The question is which strain along [110] under uniaxial stress gives Co3Ni3PtW (P-4m2) a density of 12.80 g/cm³, with a tolerance of 0.01 g/cm³. r2SCAN calculations in VASP settle it. The choice is limited to -2, -1, 0, +1 and +2 %, since calculations are possible at these settings and at no others.

At +1 %, the first calculation gives 12.75 g/cm³. It is known that stretching a crystal usually lowers its density. Because the current value is too low, the next run used -1 % and obtained 12.87 g/cm³. A linear estimate puts the target at roughly +0.2 %, so the next run is at 0 %, the closest setting. It gives 12.80 g/cm³. That result is within the tolerance, and the search stops after three runs.